## Finding the biaxial strain in the (10-10) plane that gives CSO (R3m) a target band gap

At what biaxial strain in the (10-10) plane does CSO (R3m) reach a band gap of 8.606 eV, to within 0.010 eV? To find out, we run DD-r2SCANH calculations in the unnamed code at several settings. The geometries going into these calculations come from a prior relaxation with HSE06+D3. The set of settings that can be run is fixed to -1, 0, +1 and +2 %.

At 0 %, the first calculation comes out at 8.584 eV. This is too low. To find out which way the value moves, we make a second run at -1 % and get 8.513 eV.

Wrong direction. On the other side, at +1 %, the run gives 8.643 eV. Neither 0 % nor +1 % gives a result within the tolerance, although the target 8.606 eV lies between them and no setting sits in between. We report 0 % as the closest, with 8.584 eV. Drawing a straight line between the two results suggests the target would be reached near +0.4 %.